# Tuning the minimum direct gap of BN (zinc blende) through the biaxial strain in the (110) plane

This search targets a minimum direct gap of 8.787 eV (within 0.010 eV) for BN (zinc blende) by varying the biaxial strain in the (110) plane. All runs use PBEsol in VASP. Calculations were feasible at -3, -2, -1 and 0 % and at no other setting.

A first calculation at -2 % results in 8.596 eV. The value lies below the target. With only one point I cannot tell the direction, so I try -3 % next and obtain 8.505 eV.

A straight line through the last two runs reaches the target at about +0.1 %. The nearest available setting is 0 %, which gives 8.790 eV. The result agrees with 8.787 eV within the tolerance, which concluded the search. In total I made three runs.

The table below lists all runs described above, in the order in which I performed them.

<table>
<tr><th>strain (%)</th><th>minimum direct gap (eV)</th></tr>
<tr><td>-2</td><td>8.596</td></tr>
<tr><td>-3</td><td>8.505</td></tr>
<tr><td>0</td><td>8.790</td></tr>
</table>